This section seeks the thickness of a film with (100) faces that brings the minimum direct gap of LaHS (P4/nmm) to 0.49 eV within 0.10 eV, using a series of PBE calculations in the unnamed code. The set of settings at which calculations were possible is limited to 4.1, 8.1, 12.2 and 16.3 Å.

A first run is made at 8.1 Å, giving 1.30 eV.

Being too high, the first value calls for a second run, since the appropriate direction cannot be inferred from one result. At 16.3 Å, the value is 0.52 eV.

This lies within the tolerance around the target of 0.49 eV, and the search ends after two runs.